Setting the maximum zone-centre vibration frequency of ZnSnAs2 (I-42d) through the share of As replaced by P

The task was to find, by calculation with r2SCAN in the unnamed plane-wave code, the share of As replaced by P at which ZnSnAs2 (I-42d) has a maximum zone-centre vibration frequency of 353.51 cm⁻¹ within 5.00 cm⁻¹. I should say that runs are possible at 0, 25, 50, 75 and 100 % and at nothing in between.

The first setting tried was 75 %, and it gave 344.15 cm⁻¹.

That is too low, and from one run alone it isn't clear which way to go, so the second run was at 100 %. It gave 355.66 cm⁻¹.

This result is close enough to 353.51 cm⁻¹, so no further runs are needed. The search took two runs in total.